Among 9 films that contain tellurium, the search looks for one whose electron affinity comes to 3.635 eV, give or take 0.050 eV, calculating candidates one by one with PBEsol in Quantum ESPRESSO 7.5.

Earlier calculations already provide the band gap of each candidate, listed in the table below.

| candidate | crystal structure | film | band gap (eV) |
|---|---|---|---|
| Ge2BiSbTe5(010) | Cm | 12.1 Å | 0.50 |
| LiSbTe2(11-20) | P-3m1 | 4.3 Å | 0.96 |
| Hg5TeSe4(100) | I-4m2 | 8.8 Å | 0.45 |
| Bi2TeO2(101) | I4/mmm | 11.3 Å | 0.57 |
| NaLaTe2(10-10) | R-3m | 6.6 Å | 1.25 |
| ZnCdTe2(11-20) | – | 9 Å, Te at the surface | 1.59 |
| Hg2TeS(11-20) | R3m | 8.8 Å | 0.66 |
| HgTe(110) | zinc blende | 13.8 Å | 0.26 |
| Pb3TeSeS(100) | I4mm | 6.5 Å | 0.43 |

For films that contain tellurium, previous calculations show that those with a larger band gap usually have a smaller electron affinity, and the search makes use of this trend. The search starts with Pb3TeSeS(100), which gives 4.058 eV. The value lies above the target. A larger band gap is needed, and Hg2TeS(11-20), with 0.66 eV, gives 4.506 eV. Against expectation, Hg2TeS(11-20) takes the value away from the target. The band gap alone cannot decide the matter, and the search goes on. Being too high, the result points towards a larger band gap, so NaLaTe2(10-10) is tried next. Its band gap is 1.25 eV, and it yields 3.080 eV. Following a straight line through the last two points leads to a band gap of about 1.02 eV. The best match left is LiSbTe2(11-20), with 0.96 eV, and the calculation returns 3.667 eV. This is within the tolerance of the target value, so this crystal is the answer.